## Target volume per atom for FeNi (P4/mmm): search over the biaxial strain in the (001) plane

Calculations with PET-OMat-S in UPET are used to find at which biaxial strain in the (001) plane the volume per atom of FeNi (P4/mmm) comes to 10.6 Å³, within 0.1 Å³. The choice of setting is limited to -4.5, -3, -1.5 and 0 %.

We start at 0 %. The result is 11.2 Å³. The value so far is too high. Since stretching a crystal usually gives it more volume, the next setting is -3 %. It gives 10.6 Å³. The target is met within the tolerance, and the search is complete.